The aim here is to find at which thickness of a film with (100) faces the mean nearest-neighbour distance of PtIr (C2/m) comes to 2.6890 Å, within 0.0010 Å. I answer this with PBE calculations in VASP. Calculations can be carried out only at the following settings: 4.5, 9, 13.5 and 18 Å.

The initial calculation at 4.5 Å resulted in 2.6772 Å.

My first run, at an end of the range of settings, fell short of the target. With every remaining setting on one side of it, I continued with 13.5 Å and obtained 2.6934 Å.

Because the target lies between what I obtained at 4.5 Å and at 13.5 Å, the intermediate setting 9 Å came next, giving 2.6884 Å.

This is close enough to 2.6890 Å to fall within the tolerance, so no further runs were needed.

Below, each of the runs described above appears in the order in which I performed it.

<table>
<tr><th>thickness (Å)</th><th>mean nearest-neighbour distance (Å)</th></tr>
<tr><td>4.5</td><td>2.6772</td></tr>
<tr><td>13.5</td><td>2.6934</td></tr>
<tr><td>9</td><td>2.6884</td></tr>
</table>